A screen of films with (11-20) faces for a target electron affinity

Among 11 films with (11-20) faces, one with an electron affinity of 1.9 eV is sought. The tolerance is 0.1 eV. Calculations run one by one with VASP and r2SCAN+D4. Before these calculations, all structures were relaxed with PBEsol.

Earlier calculations give the band gap of each candidate. The table lists these values.

| candidate | crystal structure | film | band gap (eV) |
|---|---|---|---|
| GaInN2(11-20) | P3m1 | 5.0 Å | 0.9 |
| AlGa4Sb5(11-20) | R3m | 8.7 Å | 0.8 |
| CaIn2P2(11-20) | P6_3/mmc | 4.0 Å | 0.8 |
| B2PN(11-20) | – | 7 Å, P at the surface | 0.4 |
| BeO(11-20) | wurtzite | 10.8 Å | 6.9 |
| BaAg2S2(11-20) | P-3m1 | 8.6 Å | 1.5 |
| Al3InN4(11-20) | P3m1 | 8.0 Å | 1.8 |
| LiAlO2(11-20) | R-3m | 8.4 Å | 4.2 |
| NaBiSeS(11-20) | R3m | 6.1 Å | 0.9 |
| LiGaO2(11-20) | R-3m | 8.7 Å | 3.2 |
| InAlSb2(11-20) | P3m1 | 8.9 Å | 1.2 |

This search draws on earlier results for films with (11-20) faces. In those, the electron affinity was mostly smaller when the band gap was larger. The next candidate is chosen accordingly.

The search starts with B2PN(11-20). The result is 4.7 eV. The value is too high. The search moves to a larger band gap. For LiAlO2(11-20), with 4.2 eV, the result is 1.9 eV. This result meets the target of 1.9 eV. The search ends with this crystal.